# Biaxial strain in the (0001) plane required for a specified volume per atom in Hg2TeS (P3m1)

At which biaxial strain in the (0001) plane does the volume per atom of Hg2TeS (P3m1) come to 31.1 Å³, within 0.1 Å³? Calculations with r2SCAN in VASP 6.6.1 answer this. Runs are available only at the following settings: -2, -1, 0, +1 and +2 %.

At 0 %, the first result is 30.7 Å³. Status: too low. Because stretching a crystal usually gives it more volume, the search moves to +1 %, which yields 31.1 Å³. The result meets the target of 31.1 Å³ within tolerance. The search ends after two runs.